This entry determines the biaxial strain in the (0001) plane at which the in-plane stress of SrCaCd4Sb4 (P-3m1) reaches -0.986 GPa, within 0.090 GPa, using PBEsol calculations in VASP. Calculations are available only at the following settings: -1, -0.5, +0.5 and +1 %.

The first run, at -0.5 %, gives -0.474 GPa. So far the result is too high, and more stretching needs more tensile stress. The search therefore moves to -1 %, which gives -0.970 GPa. The search is complete after two runs, since the result lies within the tolerance.